**WMo2 (CdI2 type) and the biaxial strain in the (0001) plane needed for a target maximum zone-centre phonon frequency without LO shift**

This search asks which biaxial strain in the (0001) plane gives WMo2 (CdI2 type) a maximum zone-centre phonon frequency without LO shift of 202 cm⁻¹, to within 1 cm⁻¹. Each step is a PET-MAD-S 1.6 calculation in UPET. Each candidate setting must come from this list: -1, -0.5, 0, +0.5 and +1 %.

Starting at 0 %, we get 198 cm⁻¹. Too low. To find the direction, we add a run at -0.5 % and obtain 200 cm⁻¹.

Drawing a straight line through the two latest points puts the target near -1.00 %. At -1 %, the nearest setting we can use, the value is 203 cm⁻¹. This one is within the tolerance, and the search finishes.